Goal: a mean nearest-neighbour distance of 2.0891 Å for Mn2FeSnC (P4/mmm), within 0.0010 Å, by adjusting the pressure. Calculations: PBE, GPAW. The only settings available for runs are 0, 2, 4 and 8 GPa.

At 8 GPa the result is 2.0769 Å.

The result so far is too low. Since pressure usually brings the atoms closer together, I moved to 2 GPa, which gives 2.0961 Å.

A straight line through the last two runs reaches the target at about 4.2 GPa. The nearest setting available is 4 GPa, which gives 2.0889 Å.

That is close enough to 2.0891 Å, so I ended the search here.